Minimum direct gap of MgSe (rock salt) as a function of uniaxial strain along z

At which uniaxial strain along z does the minimum direct gap of MgSe (rock salt) equal 3.29 eV, within 0.01 eV? r2SCAN calculations in the unnamed plane-wave code are used to answer this. Runs are available at 0, +0.5, +1, +1.5, +2, +2.5 and +3 % and at no intermediate or further settings.

The run at +3 % is the first and gives 3.14 eV. The first run used a setting at one end of the available range, and the result was too low. Only settings on one side are therefore left, and +1.5 % was run next. It gave 3.29 eV. This is within the tolerance, so the search ends after two runs.